Selecting among crystals of space group I-42m by effective hole mass

Among 12 crystals of space group I-42m, we searched for one with an effective hole mass of 0.133 mₑ, within 0.020 mₑ, calculating the effective hole mass with HSE06 in VASP for one candidate at a time.

The minimum direct gap of each candidate, known from earlier calculations, is listed below.

```
candidate   minimum direct gap (eV)
TiCu2HgS4                       1.5
CdCu2SiTe4                      1.3
LiMg2AlSe4                      3.9
MgZn2CdS4                       3.2
Mg2ZnCdSe4                      2.7
GaInCu2S4                       1.5
GaCd2AuS4                       1.4
CdAg2SnTe4                      0.6
In4GeP2Te                       0.6
Cu2AgPSe4                       1.4
Mg2AlCuS4                       3.5
CdAu2SnS4                       0.3
```

Candidates were chosen according to earlier findings for crystals of space group I-42m, in which a larger minimum direct gap mostly accompanied a larger effective hole mass.

1. We began with MgZn2CdS4, which gave 0.476 mₑ.
2. This result was too high, so a crystal with a smaller minimum direct gap was taken next: TiCu2HgS4, with 1.5 eV, gave 0.710 mₑ.
3. Against the expected tendency, TiCu2HgS4 gave a value further from the target. The minimum direct gap was therefore not the only factor, and the search went on. As the result was too high, CdAu2SnS4 followed, with a smaller minimum direct gap of 0.3 eV. It gave 0.144 mₑ.

The candidate CdAu2SnS4 met the target of 0.133 mₑ with 0.144 mₑ, after three runs.